## Selection among crystals that contain nitrogen by elastic constant C33

Problem: from 10 crystals that contain nitrogen, find a crystal with an elastic constant C33 of 704 GPa (tolerance 10 GPa). The elastic constant C33 is computed with PET-OMat-S in UPET 0.3.1 for one candidate at a time.

The table below gives the formation energy of every candidate, taken from earlier calculations.

```
candidate          formation energy (eV/atom)
ZrTi2Cr2N5 (R3m)                      -1.2272
In2SeN (R-3m)                          0.0752
NbRuCN (R3m)                          -0.2151
MgSc2N (P6_3/mmc)                     -0.9949
Al2PN (P-3m1)                         -0.2811
Ti2Ta2VN5 (I4mm)                      -1.3185
LaScGaN3 (P3m1)                       -0.9555
Ti2TaN3 (R32)                         -1.4186
Al2GaSbN4 (P3m1)                      -0.5817
TiNbN (P3m1)                          -1.1089
```

For crystals that contain nitrogen, earlier results suggest that a higher formation energy usually comes with a lower elastic constant C33, so the choice follows that trend.

The calculation for Ti2Ta2VN5, the first candidate, gives an elastic constant C33 of 495 GPa. The result is below the target. The next candidate should have a lower formation energy, and Ti2TaN3 (formation energy -1.4186 eV/atom) gives 701 GPa. The search ends here after two runs: this crystal meets the target.